**Looking for the right linear thermal expansion coefficient at 300 K among crystals with the Heusler structure**

We are looking for a crystal with a linear thermal expansion coefficient at 300 K of 8.9 ×10⁻⁶/K, within 0.4 ×10⁻⁶/K, among 14 crystals with the Heusler structure. The linear thermal expansion coefficient at 300 K of each candidate is calculated with PET-OMAD-S in UPET, one by one. We can start from earlier results, which give the following values of Debye temperature for the candidates.

\begin{tabular}{lr}
\hline
candidate & elastic Debye temperature (K) \\
\hline
LiIn2Ir & 247 \\
TiAlCu2 & 398 \\
ZrZnIr2 & 293 \\
ZrNi2Sn & 312 \\
ZrInNi2 & 335 \\
VGaFe2 & 549 \\
Y2TlAg & 204 \\
LiAl2Rh & 463 \\
NbAlRu2 & 501 \\
YPd2Sn & 216 \\
V2RuW & 441 \\
ScInPd2 & 266 \\
ZrInCu2 & 308 \\
HfInCu2 & 278 \\
\hline
\end{tabular}

Earlier results for crystals with the Heusler structure offer a useful guide: those with a higher Debye temperature mostly have a smaller linear thermal expansion coefficient at 300 K. The search begins with ZrInNi2, giving 13.5 ×10⁻⁶/K. The value lies above the target. A crystal with a higher Debye temperature should help, so LiAl2Rh (463 K) is next, giving 12.4 ×10⁻⁶/K. The result is above the target, so we turn to a crystal with a higher Debye temperature, namely VGaFe2 (549 K), which gives 8.9 ×10⁻⁶/K. With this result, the search is over: this is the crystal we wanted, found after three runs.